Using GPAW 26.7.0 at the PBEsol level, we search for the biaxial strain in the (100) plane that brings the volume per atom of Cu2ZnSnSe4 (I-4) to 22.732 Å³ within 0.020 Å³. Within this study, simulations are restricted to 0, +1, +2 and +3 %.

Initially, at +3 %, the value is 23.163 Å³. At this stage the result is too high. It is known that stretching a crystal usually gives it more volume. The search therefore moves to +1 %, which yields 22.879 Å³. Following a straight line through the latest pair of runs points to roughly 0.0 %. The calculation at 0 % returns 22.725 Å³. Since this matches the target of 22.732 Å³ within the tolerance, no further runs are needed.